## Search among films with (11-20) faces for a target maximum atomic spin moment

The question is which of 12 films with (11-20) faces has a maximum atomic spin moment equal to 3.08 μB to within 0.08 μB. Candidates are calculated one after another with r2SCAN, using VASP. The crystal structures were relaxed beforehand with PBE.

Values of density of states near the Fermi level for all candidates are available from earlier calculations and are given in the table.

```
candidate	crystal structure	film	DOS within 0.2 eV of the Fermi level (states/eV per atom)
FeCo(11-20)	WC type	6.2 Å	0.7
CoCu(11-20)	R-3m	7.5 Å	0.6
TiIn(11-20)	WC type	9.3 Å	0.7
Ti5Se2S3(11-20)	–	8 Å, Se at the surface	0.3
CoNiPd(11-20)	P3m1	3.9 Å	0.9
Co2Ir(11-20)	CdI2 type	6.6 Å	1.0
FePd(11-20)	R-3m	6.8 Å	0.8
FeNi(11-20)	R-3m	3.8 Å	0.8
Co2Pd(11-20)	CdI2 type	6.6 Å	0.8
AlCoAg(11-20)	P3m1	4.2 Å	0.6
CdNiSe2(11-20)	R3m	8.2 Å	0.3
PrHg2(11-20)	P6/mmm	5.1 Å	1.6
```

For films with (11-20) faces, earlier results indicate that density of states near the Fermi level and maximum atomic spin moment mostly rise together: a higher density of states near the Fermi level goes with a larger maximum atomic spin moment. This relation is used to select candidates. The search begins with FePd(11-20), which gives 3.28 μB. Above target. Selecting a lower density of states near the Fermi level: FeCo(11-20), density of states near the Fermi level 0.7 states/eV per atom, result 3.08 μB. The value lies within the tolerance around the target of 3.08 μB, so this crystal is the one sought.